We looked for the biaxial strain in the (001) plane at which the mean nearest-neighbour distance of Si4Ge3Sn3 (Imm2) comes to 2.492 Å, allowing a tolerance of 0.001 Å. Each run used MACE-MPA-0 in MACE 0.3.16. Bear in mind that we can only look at -1.5, -0.75, 0, +0.75 and +1.5 %, since those are the settings for which runs can be done here.

Starting from +0.75 %, the first result is 2.498 Å. The value so far is too high. Since stretching a crystal usually moves its atoms apart, the next setting to try is -0.75 %, which gives 2.485 Å. A straight-line estimate through the last two runs lands at about +0.06 %. Since 0 % is the nearest available setting, that was run next, giving 2.492 Å. This is within the tolerance of the target, so the search stops here after three runs.